Calculations with PET-MAD-S 1.6 in UPET 0.3.1 locate the biaxial strain in the (001) plane at which the volume per atom of NiS2 (Pa-3) comes to 14.88 Å³, accepting a deviation of 0.03 Å³. We compute this quantity only at -1, 0, +1 and +2 %.

A first calculation at +2 % gives 14.94 Å³. With the current value too high, we turn to +1 %, because stretching a crystal usually gives it more volume. This run yields 14.79 Å³. The neighbouring settings +1 % and +2 % bracket the target of 14.88 Å³, yet both results lie outside the tolerance. Setting +2 % comes closest at 14.94 Å³. Linear interpolation between the two places the target near +1.6 %.